Using UPET 0.3.1 with PET-OMAD-S, we search for the pressure at which the mean nearest-neighbour distance of FeSi (P2_13) equals 2.2487 Å to within 0.0007 Å. The settings open to us are limited to 0, 1.5, 3, 4.5 and 6 GPa, so only these can be considered.

We start with 0 GPa and obtain 2.2559 Å. We know that pressure usually brings the atoms closer together. With the current value too high, this points to 1.5 GPa as the next setting, and the run there gives 2.2523 Å.

A linear estimate from the last two runs points to about 3.0 GPa. The nearest setting we can use is 3 GPa, and it gives 2.2488 Å. The run at 3 GPa gives 2.2488 Å, close enough to 2.2487 Å, and the search ends after three runs.